**Which of the crystals of space group C2/m has the wanted minimum direct gap?**

Which of 9 crystals of space group C2/m has a minimum direct gap of 1.289 eV, within 0.070 eV? We calculate the minimum direct gap for one candidate at a time with PBE in SIESTA. The calculations start from structures that had already been relaxed with r2SCAN.

The mean atomic mass needs no new calculation. The values for all candidates are these:

| candidate | mean atomic mass (u) |
|---|---|
| Ge8Te3Se2S3 | 76.1 |
| Sc2AlIn2N5 | 41.7 |
| Sc4InN5 | 36.5 |
| ZrHfTi2O8 | 41.1 |
| BiS2 | 91.0 |
| ScAlCu2O4 | 32.9 |
| Ba2TaBiO6 | 76.1 |
| Mg4ZrHfO8 | 35.4 |
| Mg4HfTiO8 | 32.3 |

To choose the next candidate, we rely on a trend seen in earlier results for crystals of space group C2/m: a higher mean atomic mass mostly comes with a smaller minimum direct gap. Starting with Mg4ZrHfO8, we get 4.011 eV. The result is above the target, so we pick a crystal with a higher mean atomic mass. BiS2, at 91.0 u, gives 1.307 eV. With this result inside the tolerance, the search has found its crystal after two runs.